## The band gap of crystals of space group Cmc2_1 and the search for a target value

I wanted to find out which of 11 crystals of space group Cmc2_1 had a band gap of 3.78 eV, within 0.20 eV. The candidates were calculated one at a time with PBE in Quantum ESPRESSO 7.5. Before these calculations, all structures had been relaxed with PBEsol.

Before the search began, the mean atomic mass of each candidate was known. It is given below.

| candidate | mean atomic mass (u) |
|---|---|
| Ge2N2O | 38 |
| Y3GaO6 | 43 |
| K2SiO3 | 26 |
| Si2N2O | 20 |
| In3SbAs2 | 103 |
| NiAs | 67 |
| Na2SiO3 | 20 |
| Ti2N2O | 28 |
| Sc2AlN3 | 26 |
| LaTaO4 | 64 |
| Li2SiO3 | 15 |

For crystals of space group Cmc2_1, earlier results had shown that a higher mean atomic mass mostly went with a smaller band gap. The next candidate was chosen with this in mind. For the first candidate, Na2SiO3, the band gap was 4.02 eV. Since the result was above the target, I moved to a higher mean atomic mass and took K2SiO3 (26 u). This gave 3.97 eV. The result was within the tolerance, so this crystal was the one looked for.